Among 12 crystals that contain aluminium, we look for a minimum optical phonon frequency of 38.62 cm⁻¹, within 4.00 cm⁻¹, and run PET-OMat-S in UPET on one candidate at a time.

Previous calculations supply the bulk modulus for each candidate, listed here.

```
candidate    structure  bulk modulus (GPa)
YAl8Ru4         I4/mmm                 135
Nb2Al3Pt      P6_3/mmc                 158
AlIn2AsP2        I-4m2                  62
Al4Ni2IrRu        Pmm2                 183
Al4Ga2SbAs5       P3m1                  60
TiAlCoIr          P4mm                 185
Al2InAs2P        I-4m2                  64
Al4Sb3As          P3m1                  51
AlCuTe2          I-42d                  50
TiAl2         fluorite                  75
Zr3TiZnAl3          Pm                 100
Al4SbAs2P         Amm2                  63
```

Earlier results for crystals that contain aluminium show that those with a higher bulk modulus mostly have a higher minimum optical phonon frequency. This guides the choice of candidates.

The search starts with Al4SbAs2P and yields 48.56 cm⁻¹.

The result exceeds the target. We therefore pick Al4Sb3As, whose bulk modulus is lower at 51 GPa, and obtain 42.03 cm⁻¹.

The search ends with Al4Sb3As, at 42.03 cm⁻¹, after two runs.